## The mean nearest-neighbour distance of crystals of space group Pmm2 that contain germanium: a search for a target value

Our question: which of 9 crystals of space group Pmm2 that contain germanium has a mean nearest-neighbour distance of 2.362 Å, within 0.020 Å? We calculate the mean nearest-neighbour distance for one candidate at a time, with MACE-MPA-0 in MACE. To guide the choice, we use the mean atomic mass. It is known for all candidates, as listed below.

| candidate | mean atomic mass (u) |
|---|---|
| Sc2GaAuGe2 | 83.64 |
| SnGeSiC | 57.86 |
| Si11Ge | 31.80 |
| Ti3TaSi3Ge | 60.18 |
| HfSi2GeO8 | 36.27 |
| VGe2Sn | 78.73 |
| SiGeSn2 | 84.53 |
| Ni2SiGe | 54.53 |
| Si3GeSnC3 | 38.95 |

For crystals of space group Pmm2 that contain germanium, past results show a trend. When the mean atomic mass is higher, the mean nearest-neighbour distance is mostly larger as well. We let this guide the search.

First up: Sc2GaAuGe2. We get a mean nearest-neighbour distance of 2.672 Å.

Above the target, so the next candidate should have a lower mean atomic mass. Ti3TaSi3Ge, at 60.18 u, gives 2.584 Å.

Too high, so the next pick has a lower mean atomic mass. That is Si3GeSnC3, at 38.95 u, and it comes out at 1.984 Å.

Draw a straight line through the last two results. It puts the target at a mean atomic mass of about 52.32 u. Of the candidates left, Ni2SiGe comes nearest, at 54.53 u. It gives 2.374 Å.

This crystal meets the target, 2.362 Å, and we stop after four runs.